We look for the biaxial strain in the (001) plane at which YNiSb (half-Heusler) has a strain normal to the plane of -0.4 %. A deviation of up to 0.1 % is accepted. Each run is an SCAN calculation with GPAW 26.7.0. Only the settings -1.6, -0.8, +0.8 and +1.6 % are available for runs.

The first run, at -0.8 %, gives 0.3 %. The last result is too high. The relevant physics is that a crystal that is stretched in a plane usually gets thinner across it. +0.8 % lies on the side this suggests. Its result is -0.3 %. This matches -0.4 % within the tolerance. No further runs are needed.